## Finding a crystal with a target defect formation energy among point defects in crystals that contain tellurium

We have 11 point defects in crystals that contain tellurium and want one with a defect formation energy of 3.55 eV, give or take 0.10 eV. Each candidate gets its own PET-MAD-S 1.6 calculation in UPET 0.3.1.

Each candidate's outward shift of the neighbours comes from earlier calculations and appears in the table below.

| candidate | crystal structure | defect | mean outward shift of neighbours (Å) |
|---|---|---|---|
| PdTe | P4_2/m | Te vacancy, cell of 31 atoms | 0.0 |
| Al7Te10 | R32 | Te vacancy (site 1 of 5), cell of 33 atoms | -0.4 |
| MgZnTe2 | P3m1 | Mg vacancy, cell of 35 atoms | -0.2 |
| InTe | rock salt | In vacancy, cell of 31 atoms | 0.1 |
| InSbTe3 | – | Te vacancy (next to 3 In and 3 Sb), sheet, cell of 19 atoms | 0.0 |
| In4Te3 | R-3m | Te vacancy (site 2 of 2), cell of 27 atoms | -0.2 |
| GeSnTeSe | R3m | Te-on-Se antisite, cell of 28 atoms | 0.1 |
| BiSbTe3 | – | Sb-on-Te antisite (next to 3 Bi and 3 Sb), sheet, cell of 20 atoms | -0.1 |
| Zr2GaBiTe2 | P-4m2 | Ga-on-Te antisite, cell of 24 atoms | 0.0 |
| BiSb3Te2Se4 | – | Se vacancy (site 2 of 4), sheet, cell of 19 atoms | -0.1 |
| CuTe2 | Pa-3 | Cu-on-Te antisite, cell of 24 atoms | 0.1 |

In earlier results for point defects in crystals that contain tellurium, candidates whose outward shift of the neighbours is larger mostly have a defect formation energy that is lower. This guides which one the search tries.

We begin with the Cu-on-Te antisite in CuTe2, which gives 1.03 eV. Since the value lies below the target, we choose the Mg vacancy in MgZnTe2 for its smaller outward shift of the neighbours, -0.2 Å. Its result is 3.49 eV. The result meets the target of 3.55 eV, so this crystal is the answer.